Finding the share of Mg replaced by Ca that gives Mg2Ge (antifluorite) a target mean nearest-neighbour distance

At which share of Mg replaced by Ca does the mean nearest-neighbour distance of Mg2Ge (antifluorite) reach 2.916 Å, within 0.020 Å? You answer this with PBEsol calculations in VASP. Only the settings 0, 12.5, 50, 75 and 100 % are available for runs.

The search begins at 100 %, which gives 3.082 Å.

The first value is too high, and the setting behind it already lies at the edge of the range. The remaining candidates all lie on one side, and 75 % comes next. It yields 3.016 Å.

A straight line through the last two runs reaches the target at about 37 %. The nearest available setting is 50 %, which gives 2.906 Å.

This lies within the tolerance, so the search stops.